**Which of the crystals that contain arsenic has the wanted minimum direct gap**

This entry looks for a minimum direct gap of 0.448 eV, to within 0.060 eV, among 13 crystals that contain arsenic, calculating one candidate at a time with revPBE in FLEUR. For the structures, a prior PBEsol relaxation was used. The mean atomic mass of each candidate is already known and is listed below.

| candidate | mean atomic mass (u) |
|---|---|
| In6AsP5 (P3m1) | 77 |
| BAs (zinc blende) | 43 |
| RuAs2 (Pnnm) | 84 |
| Al2InAsP2 (I-4m2) | 51 |
| AlAs (zinc blende) | 51 |
| Ga2InAsP2 (P3m1) | 65 |
| GaAs (zinc blende) | 72 |
| AlB2As3 (I-4m2) | 46 |
| Al2BAs3 (I-4m2) | 48 |
| GaAs (wurtzite) | 72 |
| Al2GaAsP2 (I-4m2) | 43 |
| AlInAs2 (P-4m2) | 73 |
| CaZn2As2 (P-3m1) | 64 |

Among crystals that contain arsenic, a higher mean atomic mass has mostly gone with a smaller minimum direct gap in earlier results, so the choice is made with that in mind.

GaAs (zinc blende) is calculated first and gives 0.581 eV. The result lies above the target, so the search moves to a higher mean atomic mass. AlInAs2, at 73 u, gives 0.806 eV. This goes the wrong way, with AlInAs2 further from the target than the previous candidate. More than mean atomic mass matters here, and the search carries on. With the value too high, In6AsP5 comes next for its higher mean atomic mass of 77 u, and it gives 0.453 eV. That matches the target within tolerance, and the search ends with this crystal.